Among 10 crystals that contain lead, we look for one with an effective electron mass of 0.20 mₑ, within 0.03 mₑ, calculating each candidate separately with optB88-vdW in SIESTA. The crystal structures had been relaxed with PBE before these calculations.

Below, the minimum direct gap of each candidate is given as found in earlier calculations.

```
candidate         structure  minimum direct gap (eV)
SrZr2PbO6              I4mm                    3.380
SrHf2PbO6              I4mm                    3.567
SrSn2PbO6              I4mm                    0.598
LiPb2IO6              Fm-3m                    2.034
SnPbO3     cubic perovskite                    1.578
WMoPb2O8                I-4                    3.022
NaPb2IO6              Fm-3m                    2.403
PbZrO3     cubic perovskite                    2.461
ScTaPb2O6             Fm-3m                    2.573
RbPb2IO6              Fm-3m                    1.878
```

The choice here is guided by earlier results for crystals that contain lead: a larger minimum direct gap mostly comes with a larger effective electron mass.

The first candidate is RbPb2IO6, and its effective electron mass comes out as 0.39 mₑ. This is too high, so a crystal with a smaller minimum direct gap is tried next: SnPbO3, whose minimum direct gap is 1.578 eV. It gives 0.20 mₑ. This is the crystal that was sought, and no further candidates need to be checked.